Search over share of N replaced by C for a target volume per atom in TaN (WC type)

Using MACE 0.3.16 with MACE-MPA-0, we look for the share of N replaced by C at which the volume per atom of TaN (WC type) comes to 11.2 Å³, to within 0.1 Å³. At settings other than 0, 33.3, 66.7 and 100 %, no runs can be done.

First run: 100 %, giving 11.6 Å³.
With the first run at a limit of the range and its value too high, the remaining choices all lie on one side. The run at 33.3 % yields 11.2 Å³.
This falls within the tolerance, so the search for 11.2 Å³ ends with two runs.